## Screening of crystals of two elements for a chosen value of the minimum direct gap

Among 12 crystals of two elements, I look for a minimum direct gap of 4.13 eV within 0.20 eV. Each candidate is calculated in turn with SCAN in VASP 6.6.1. The geometries come from an earlier relaxation with r2SCAN, not from the method used for the properties. For guidance, the table below gives the known mean atomic mass of each candidate.

| candidate | mean atomic mass (u) |
|---|---|
| SiGe2 (P3m1) | 57.8 |
| GeO2 (I-42d) | 34.9 |
| Sr3As4 (Fdd2) | 80.4 |
| Ta2O5 (I4/mmm) | 63.1 |
| FeSe2 (Pnnm) | 71.3 |
| ZrO2 (fluorite) | 41.1 |
| Al4C3 (R-3m) | 20.6 |
| In2Se3 (P6_1) | 93.3 |
| In2O3 (Pbcn) | 55.5 |
| In2O3 (Ia-3) | 55.5 |
| Ca2Ge (Pnma) | 50.9 |
| IrAs3 (Im-3) | 104.2 |

Since earlier results for crystals of two elements mostly pair a higher mean atomic mass with a smaller minimum direct gap, I use the mean atomic mass to pick which candidate to try. Sr3As4 is calculated first and gives 1.06 eV. Too low. A crystal with a lower mean atomic mass comes next, namely GeO2 at 34.9 u, which gives 4.66 eV. The last two results, joined by a straight line, place the target at a mean atomic mass of roughly 41.6 u. I take ZrO2, whose mean atomic mass of 41.1 u is closest, and obtain 4.26 eV. This crystal matches the target of 4.13 eV within the tolerance, so it is the one I was looking for. The search took three runs.